Which biaxial strain in the (001) plane brings the minimum direct gap of Al2GaInO6 (Cm) to 1.931 eV, within 0.010 eV? PBEsol calculations in VASP 6.6.1 are made at several settings to find out. All calculations use crystal structures relaxed previously with PBE. Runs are available only at -1, 0, +1 and +2 %.

The search starts at 0 %, which gives 2.098 eV. This is too high, and one run does not show which way to go. A second run at +2 % gives 1.935 eV. This meets the target of 1.931 eV within the tolerance, and the search stops after two runs.